### Finding a crystal with a chosen effective hole mass among crystals of space group Pnma

We look for a crystal with an effective hole mass of 0.54 mₑ, give or take 0.08 mₑ, among 12 crystals of space group Pnma. Each candidate is calculated in turn with PBEsol in GPAW 26.7.0.

Earlier calculations provide the band gap of every candidate, as summarized in the following table.

| candidate | band gap (eV) |
|---|---|
| SrSi2 | 0.5 |
| Al2SiO5 | 5.0 |
| BaCl2 | 4.9 |
| SrSnS3 | 0.7 |
| CsBaI3 | 3.6 |
| BaF2 | 7.0 |
| SrF2 | 7.2 |
| V2PbO6 | 2.0 |
| ScTa3O9 | 2.7 |
| RbCaI3 | 3.4 |
| PbCl2 | 3.7 |
| CaF2 | 7.7 |

For crystals of space group Pnma, earlier calculations show that the effective hole mass is mostly larger where the band gap is larger. We made use of this trend when choosing candidates. The first candidate is BaF2, and its effective hole mass comes out as 2.22 mₑ. Since the value is too high, the next choice is ScTa3O9, with a smaller band gap of 2.7 eV. Its result is 1.64 mₑ. Too high, so we move to a smaller band gap. The candidate SrSi2 has 0.5 eV and gives 0.31 mₑ. A straight-line estimate through the latest two results gives a band gap of about 0.9 eV. Of the candidates not yet calculated, SrSnS3 lies nearest, at 0.7 eV, and yields 0.81 mₑ. The search is stopped at this point. Taken together, the results and the search rule place the band gap of the wanted crystal between 0.5 eV and 0.7 eV, with 0.54 mₑ as the aim. No untried candidate has a band gap inside that interval. The nearest value we obtained was 0.31 mₑ, for SrSi2.